The biaxial strain in the (10-10) plane at which the band gap of Al4C3 (R-3m) reaches 1.68 eV, within 0.02 eV, is determined from calculations with r2SCAN in VASP 6.6.1. Only the settings -3, -2, -1 and 0 % could be sampled in the runs.

At -2 %, a value of 1.45 eV is obtained.

This value is too low. Since a single run does not show in which direction the setting must be changed, a second calculation is performed at 0 %, which gives 1.69 eV.

Since the deviation from 1.68 eV is within the tolerance, this setting was accepted and the search was terminated after two runs.